The target is a uniaxial stress of -2.94 GPa for Co5NiRu (Cm), with a tolerance of 0.60 GPa. The setting varied is strain along [010] under uniaxial stress, and each point is calculated with PBE in the unnamed code. The accessible settings are limited to -2.4, -1.2, +1.2 and +2.4 %.

A first calculation at -2.4 % returns -7.13 GPa. The value so far is too low. Since more stretching needs more tensile stress, the next run uses +1.2 %, which gives 2.92 GPa. A straight line through the two latest results crosses the target at roughly -0.9 %. With -1.2 % as the nearest available setting, the run gives -3.33 GPa. This meets the target within the tolerance, which ends the search.

Table of all runs in chronological order:

| strain (%) | uniaxial stress (GPa) |
|---|---|
| -2.4 | -7.13 |
| 1.2 | 2.92 |
| -1.2 | -3.33 |